Sheets that contain selenium: selection by interlayer binding energy

Which of 11 sheets that contain selenium has an interlayer binding energy of 0.16 J/m², within 0.01 J/m²? Candidates are calculated one by one with LDA in Quantum ESPRESSO.

Layer spacing of the candidates, from earlier calculations:

| candidate | form | layer spacing (Å) |
|---|---|---|
| NbTeSe | turned 180°, Se over a hollow | 6.338 |
| PtTeSe | turned 180°, Te over Te | 5.267 |
| SnSe2 | parallel, Se over Se | 6.805 |
| WSe2 | turned 180°, Se over a hollow | 6.565 |
| NbSe2 | turned 180°, Se over a hollow | 6.050 |
| PtSe2 | parallel, Se over Pt | 5.543 |
| MoTeSe | turned 180°, Se over Te | 7.353 |
| MoSe2 | parallel, Se over a hollow | 6.342 |
| WSeS | turned 180°, S over W | 6.226 |
| Ga2TeSe | turned 180°, Te over a hollow | 7.922 |
| ZrSeS | turned 180°, S over S | 5.909 |

Earlier results on sheets that contain selenium show a trend: where layer spacing is larger, interlayer binding energy is mostly lower. Candidates are chosen with this in mind. Starting with MoSe2, the interlayer binding energy comes out as 0.22 J/m². The result is above target, so SnSe2, with a larger layer spacing of 6.805 Å, is next. It gives 0.09 J/m². The last two points, joined by a straight line, reach the target at layer spacing ≈ 6.556 Å. Next WSe2 (6.565 Å): 0.16 J/m². Target met. This crystal ends the search after three runs.